## Strain along [001] under uniaxial stress needed for a target band gap in Mg2C (antifluorite)

The strain along [001] under uniaxial stress giving Mg2C (antifluorite) a band gap of 0.511 eV (within 0.009 eV) is sought. Each run uses PBEsol in Quantum ESPRESSO 7.5. Runs are available only at -3.6, -2.4, -1.2 and 0 %.

Run 1, at 0 %: 0.692 eV.

Result of the first run is above the target. That run already sat at the limit of the range, so the search can only move one way. -1.2 % gives 0.631 eV.

A line through the last two results gives about -3.6 %. Nearest setting is -3.6 %, result 0.511 eV.

The result is close enough to 0.511 eV. Search ends.